At which biaxial strain in the (010) plane does the in-plane stress of SiSn3O8 (Pmmm) reach -4.5 GPa, within 1.0 GPa? Runs with PBE in the unnamed plane-wave code answer this. Only the settings -2, -1, +1 and +2 % are available for calculation, and no values in between can be run.

The search begins at +2 %, with a result of 8.6 GPa.
It is known that more stretching needs more tensile stress. Because the current value is too high, the next run used +1 % and obtained 4.5 GPa.
Drawing a straight line through the last two results puts the target near -1.2 %. The run at -1 %, the nearest setting, gives -5.0 GPa.
Since the result is within the tolerance, the search ends.